The target was a bulk modulus of 68.96 GPa, within 4.00 GPa, among 13 crystals that contain gallium. Each candidate was calculated separately with PET-MAD-S 1.6 in UPET.

Values of the mean nearest-neighbour distance, taken from earlier calculations, were available for all candidates and are listed below.

| candidate | mean nearest-neighbour distance (Å) |
|---|---|
| Al3GaPN3 (P1) | 1.9624 |
| Sc5GaN6 (P2/m) | 2.2032 |
| Ga2In3SbAsP3 (Pm) | 2.5086 |
| GaInCu2Se4 (I-42m) | 2.4422 |
| AlGaIn4Sb3As3 (Cm) | 2.6147 |
| Ga2InBi2P (I-4m2) | 2.6301 |
| GaIn2B3Sb6 (P3m1) | 2.4267 |
| Al3Ga3Sb2As2P2 (Pc) | 2.4367 |
| Al3GaBiSb3 (Pmm2) | 2.6830 |
| AlGa5InSb7 (R3m) | 2.6677 |
| Al4GaP5 (I-4) | 2.3682 |
| AlGa5As6 (R3) | 2.4549 |
| Al2GaAs2P (I-4m2) | 2.4217 |

Since earlier results for crystals that contain gallium had mostly paired a larger mean nearest-neighbour distance with a lower bulk modulus, this relation was used to pick the next candidate.

Al3Ga3Sb2As2P2 was calculated first and gave 63.66 GPa.

This was too low, so a crystal with a smaller mean nearest-neighbour distance came next: GaIn2B3Sb6, with 2.4267 Å. It gave 59.19 GPa.

GaIn2B3Sb6 did not follow the expected trend. Its result lay further from the target, showing that more than the mean nearest-neighbour distance mattered, and the search continued from there. Since the value was below the target, the search moved to a smaller mean nearest-neighbour distance with Al4GaP5, at 2.3682 Å, which gave 79.78 GPa.

A linear estimate through the last two results suggested a mean nearest-neighbour distance near 2.3989 Å. The nearest remaining candidate, Al2GaAs2P at 2.4217 Å, yielded 69.50 GPa.

This crystal met the tolerance, and the search stopped after four runs.